## Determination of the biaxial strain in the (0001) plane that sets the density of Pb6SeS5 (P-3m1)

This search looks for the biaxial strain in the (0001) plane that gives Pb6SeS5 (P-3m1) a density of 7.22 g/cm³, allowing 0.02 g/cm³. All runs are done in VASP with PBE. Only the settings 0, +1.5, +3 and +4.5 % are accessible to the calculations.

The search starts at 0 %, which gives 7.44 g/cm³. +3 % is chosen next because the value so far is too high and stretching a crystal usually lowers its density. It gives 7.23 g/cm³. This meets the target of 7.22 g/cm³ within the tolerance, and the search is complete after two runs.